The task: among 14 crystals that contain sulfur, find a crystal with a longitudinal speed of sound of 3.50 km/s, within 0.09 km/s. SIESTA 5.4.2 with vdW-DF-cx calculates one candidate after another.

We start from the mean atomic mass of each candidate, which the table gives:

| candidate | structure | mean atomic mass (u) |
|---|---|---|
| WS2 | Pa-3 | 82.7 |
| CaS | rock salt | 36.1 |
| SeS | C2 | 55.5 |
| ZnPbSeS | R3m | 95.9 |
| Pb2SeS | R-3m | 131.4 |
| Sn2SeS | R-3m | 87.1 |
| YPbPS | P4/mmm | 89.8 |
| Sc2GaInS6 | R3 | 46.7 |
| Ca2SeS | P4/mmm | 47.8 |
| PbS | rock salt | 119.6 |
| CdHgSeS | P3m1 | 106.0 |
| MgHgS2 | R3m | 72.3 |
| Cu2ZnSnS4 | I-42m | 54.9 |
| CdSn2Se2S | P3m1 | 90.0 |

Among crystals that contain sulfur, a higher mean atomic mass mostly goes with a lower longitudinal speed of sound, as earlier results show. The search uses this to choose its candidates. The search starts with ZnPbSeS, whose longitudinal speed of sound comes out as 3.84 km/s. A higher mean atomic mass should bring the value down, so we try CdHgSeS (106.0 u) and find 3.48 km/s. That matches the target of 3.50 km/s, and the search stops after two runs.